We search for the pressure that brings the mean nearest-neighbour distance of MgCoO2 (R-3m) to 2.0540 Å ± 0.0010 Å, using PBEsol in the unnamed code. No settings other than 0, 2, 4, 6 and 8 GPa can be run.

At 0 GPa, the first calculation yields 2.0828 Å. The value so far is too high. Since pressure usually brings the atoms closer together, the next run uses 2 GPa, which gives 2.0752 Å. A straight line through the last two results puts the target near 7.6 GPa. We run the nearest available setting, 8 GPa, and get 2.0544 Å. The tolerance is met, and the search concludes.